For TiO2 (P6_3/mmc), we search for the pressure that gives a volume per atom of 24.3 Å³, within 0.1 Å³. Each run uses LAK in VASP. Only 0, 2, 4, 6 and 8 GPa are available as settings for the runs.

Starting at 0 GPa, we obtain 24.8 Å³. The current value is too high. Physics tells us that pressure lowers the volume per atom. On that basis we pick 4 GPa next and get 23.8 Å³. Fitting a straight line to the last two runs puts the target near 2.0 GPa. We take 2 GPa, the closest setting, which yields 24.3 Å³. That is close enough to the target of 24.3 Å³, and the search ends.

For reference, the next table shows each run from this page in the order in which it was made.

<table>
<tr><th>pressure (GPa)</th><th>volume per atom (Å³)</th></tr>
<tr><td>0</td><td>24.8</td></tr>
<tr><td>4</td><td>23.8</td></tr>
<tr><td>2</td><td>24.3</td></tr>
</table>